Runs with PBE in Quantum ESPRESSO search for the pressure that brings the mean nearest-neighbour distance of ZrTiN2 (R-3m) to 2.1907 Å, within 0.0030 Å. Runs are possible only at 0, 5, 10 and 20 GPa.

Run one: 10 GPa, giving 2.1642 Å. Because pressure usually brings the atoms closer together, a value that is too low calls for a move toward 0 GPa. There the result is 2.1925 Å. That is within the tolerance of the target, so the search ends. Between the runs, exactly 2.1907 Å would fall near 0.64 GPa.